**Dependence of the ionisation energy of AlAs (wurtzite) on thickness of a film with (10-10) faces**

Question: at which thickness of a film with (10-10) faces does the ionisation energy of AlAs (wurtzite) reach 5.203 eV, within 0.020 eV? The answer is obtained from revPBE calculations in SIESTA 5.4.2. The crystal structures were relaxed beforehand with r2SCAN. Calculations are available only at 3.5, 7, 10.5 and 14 Å.

Run 1: 10.5 Å, result 5.123 eV. Too low, and with a single point the direction is undetermined. A second run at 3.5 Å yields 5.414 eV. Runs at 3.5 Å and 10.5 Å enclose the target. The intermediate setting 7 Å gives 5.202 eV. This satisfies the tolerance for the target value 5.203 eV, and the search ends after three runs.